### Screening crystals of space group Ima2 that contain sulfur by band gap

This search runs through 8 crystals of space group Ima2 that contain sulfur one by one. It stops at a band gap of 1.38 eV, within 0.06 eV. All calculations use PBE in GPAW. Earlier calculations give the formation energy of each candidate:

```
candidate  formation energy (eV/atom)
Mo2TeS3                       −0.5222
Sn2SeS3                       −0.3719
Mg2SeS                        −1.3377
Zn2SeS                        −0.7566
Ge2TeS3                       −0.0837
Sn2TeS3                       −0.2772
CdZnS2                        −0.7187
In2TeS                        −0.3440
```

Earlier results for crystals of space group Ima2 that contain sulfur show a trend. Those with a higher formation energy mostly have a smaller band gap. This guides the choice.

The opening candidate, Sn2TeS3, yields 0.00 eV.

This undershoots. The search turns to Zn2SeS, whose formation energy is lower at −0.7566 eV/atom. The result is 1.42 eV.

This is the crystal that was looked for. The search took two runs.